We search among 14 crystals of space group Pm that contain molybdenum for one with a formation energy of -0.215 eV/atom within 0.020 eV/atom, computing one candidate after the other with PET-MAD-S 1.6 in UPET.

We start from the mean nearest-neighbour distance of the candidates, which earlier calculations provide and the following table shows.

```json
[
  {"candidate": "Ru3Mo3P2", "mean nearest-neighbour distance (Å)": 2.431},
  {"candidate": "NbMo3C2N2", "mean nearest-neighbour distance (Å)": 2.168},
  {"candidate": "Nb4W3Mo", "mean nearest-neighbour distance (Å)": 2.770},
  {"candidate": "Ti2IrMoSi4", "mean nearest-neighbour distance (Å)": 2.468},
  {"candidate": "TiNb2MoS8", "mean nearest-neighbour distance (Å)": 2.390},
  {"candidate": "NbW2Mo", "mean nearest-neighbour distance (Å)": 2.752},
  {"candidate": "TiWMo2Ge8", "mean nearest-neighbour distance (Å)": 2.595},
  {"candidate": "Pt2WMo", "mean nearest-neighbour distance (Å)": 2.747},
  {"candidate": "NbAl3Cu3Mo", "mean nearest-neighbour distance (Å)": 2.618},
  {"candidate": "TiW2MoGe8", "mean nearest-neighbour distance (Å)": 2.595},
  {"candidate": "TaW2Mo3", "mean nearest-neighbour distance (Å)": 2.732},
  {"candidate": "TiMo3Ge8", "mean nearest-neighbour distance (Å)": 2.595},
  {"candidate": "W2Mo2Si5Ge3", "mean nearest-neighbour distance (Å)": 2.587},
  {"candidate": "Ti2PtMoSi4", "mean nearest-neighbour distance (Å)": 2.466}
]
```

Earlier results on crystals of space group Pm that contain molybdenum guide the search. In that group, crystals whose mean nearest-neighbour distance is larger mostly have a higher formation energy. First we compute TiWMo2Ge8 and find a formation energy of -0.132 eV/atom. Since the value is too high, we choose W2Mo2Si5Ge3, with a smaller mean nearest-neighbour distance of 2.587 Å, and obtain -0.213 eV/atom. This meets the target -0.215 eV/atom, so this crystal is the one we look for. The search ends after two runs.